Calculations with LDA in VASP are used to determine the biaxial strain in the (0001) plane at which InAlN2 (P3m1) attains a minimum direct gap of 0.995 eV, to within 0.006 eV. The search is confined to the settings -1.5, -0.75, 0, +0.75 and +1.5 %, since these are the only ones at which a run can be made.

We begin at +1.5 %, where the calculation gives 1.116 eV. The search began at an end of the available settings, where the result proved too high. With every remaining option on the opposite side, the natural next step was +0.75 %, and it produced 1.097 eV. The last step went the right way but not far enough, so the next run goes further, to 0 %. It gives 1.070 eV. Drawing a straight line through the last two points, one expects the target near -2.08 %. The run at -1.5 %, the nearest setting to this, yields 0.998 eV. This lies within the tolerance, and the search ends here.